Among 15 crystals that contain boron, we want one whose maximum zone-centre phonon frequency without LO shift comes to 1178.6 cm⁻¹, within 30.0 cm⁻¹. The calculations use MACE-MPA-0 in MACE 0.3.16, one candidate at a time. The mean atomic mass is already known for every candidate. Here it is:

```
candidate           mean atomic mass (u)
MgTiB2O6 (R-3)                     18.98
Ga2BP3 (P3m1)                      40.53
B2AsPO8 (I-4)                      21.29
LaY3B4O12 (R32)                    32.04
LaScB4C4 (P4/m)                    27.51
GaBO3 (R-3c)                       25.71
Zr2InB (P6_3/mmc)                  77.02
Al2InBAs4 (Cm)                     59.91
AlB2Sb2As (P3m1)                   61.17
Fe4B3 (C2/c)                       36.54
AlGa2BAs2N2 (P3m1)                 44.39
AlB2PN2 (I-4m2)                    17.93
CaB6 (Pm-3m)                       14.99
BSbO3 (P2_1/m)                     36.11
B4As2PN (R3m)                      29.76
```

Here is a helpful pattern from earlier results: among crystals that contain boron, the maximum zone-centre phonon frequency without LO shift mostly falls as the mean atomic mass rises. So we let the mean atomic mass guide our choice.

Our first candidate, AlB2Sb2As, gives 458.2 cm⁻¹. Since the result is too low, the next candidate should have a lower mean atomic mass. We take GaBO3 (25.71 u) and get 1189.4 cm⁻¹. This crystal matches the target of 1178.6 cm⁻¹, so we are done after two runs.